Locating a desired value of defect formation energy among point defects in crystals that contain gallium

The question is which of 13 point defects in crystals that contain gallium has a defect formation energy of 2.22 eV, within 0.20 eV. The defect formation energy is calculated with PET-MAD-S 1.6 in UPET 0.3.1, one candidate at a time.

The candidates and their maximum shift of a host atom, as known from earlier calculations, are set out below.

```
candidate    crystal structure                                             defect  max. shift of a host atom (Å)
GaIn2As2P                 P3m1                        P vacancy, cell of 23 atoms                            0.7
Ga2InBi3                  P3m1        Bi vacancy (next to 4 Ga), cell of 23 atoms                            0.9
ZrTi2Ga4                I4/mmm                       Ti vacancy, cell of 27 atoms                            0.1
GaIn2Te3                 P-3m1                Te-on-In antisite, cell of 24 atoms                            0.1
AlGa2InSb4                 R3m  Al-on-Ga antisite (site 1 of 2), cell of 32 atoms                            0.0
AlGaSbAs                   R3m                  Al interstitial, cell of 29 atoms                            2.4
Ga3InAsP3                   Cm                  In interstitial, cell of 33 atoms                            1.6
AlGa5As6                    Cm  Al-on-Ga antisite (site 3 of 5), cell of 24 atoms                            0.0
ThGaIr                   P-62m                       Th vacancy, cell of 26 atoms                            0.2
GaB5PN5                   P3m1                  N-on-P antisite, cell of 48 atoms                            0.2
Ga5Pd                   I4/mcm                   N interstitial, cell of 25 atoms                            0.5
Ga2PN                      R3m                   H interstitial, cell of 29 atoms                            0.7
Al3Ga2In2P7              I-4m2                Al-on-Ga antisite, cell of 28 atoms                            0.0
```

Earlier results for point defects in crystals that contain gallium show that those with a larger maximum shift of a host atom mostly have a higher defect formation energy, and this trend guided the choice.

The search begins with the Al-on-Ga antisite in AlGa5As6, which gives -0.33 eV.

This is too low, so a crystal with a larger maximum shift of a host atom is taken next: the Bi vacancy in Ga2InBi3, with a maximum shift of a host atom of 0.9 Å. It gives 2.44 eV.

The result lies above the target, and the search moves to a smaller maximum shift of a host atom. For the P vacancy in GaIn2As2P (0.7 Å) the calculation yields 2.90 eV.

For the P vacancy in GaIn2As2P, the value went in the opposite direction to that expected, so the maximum shift of a host atom alone does not determine the outcome. As the value is above the target, the Th vacancy in ThGaIr is chosen next for its smaller maximum shift of a host atom of 0.2 Å, and it gives 4.39 eV.

Against the general tendency, the Th vacancy in ThGaIr lies further from the target, indicating that other factors besides the maximum shift of a host atom play a part. Since the value exceeds the target, the next candidate is the Ti vacancy in ZrTi2Ga4, whose maximum shift of a host atom is smaller at 0.1 Å. Its result is 2.15 eV.

Its result meets the target of 2.22 eV within the tolerance, which identifies it as the crystal sought.